My aim is a crystal among 10 crystals that contain carbon with a minimum optical phonon frequency of 56 cm⁻¹, give or take 4 cm⁻¹. I run PBE calculations in the unnamed code for one candidate after another. For each candidate, the volume per atom from earlier calculations is listed below.

| candidate | volume per atom (Å³) |
|---|---|
| Si5SnC6 (P3m1) | 11.42 |
| Mn6GaAuC2 (P4/mmm) | 11.90 |
| GeC (wurtzite) | 12.21 |
| Hf3NbC4 (Pm-3m) | 12.21 |
| LaB5C (P4mm) | 9.80 |
| GeSn2C (Pmm2) | 22.65 |
| Nb2WCN2 (P3m1) | 10.84 |
| ZrCdSeC (P3m1) | 23.30 |
| B13C2 (R-3m) | 7.46 |
| SnCO4 (P2_1) | 11.94 |

I used a trend from earlier results for crystals that contain carbon. Those with a larger volume per atom mostly have a lower minimum optical phonon frequency. First I calculated Mn6GaAuC2, and the minimum optical phonon frequency is 92 cm⁻¹. The value is above the target. I therefore chose GeC, with its larger volume per atom of 12.21 Å³, and got 152 cm⁻¹. The result for GeC moved away from the target, against the rule of thumb, so the volume per atom is not all that counts. I continue the search. Since the result is too high, I moved to GeSn2C, whose volume per atom is larger at 22.65 Å³. The result is 55 cm⁻¹. This is the crystal I was looking for, so the search ends after three runs.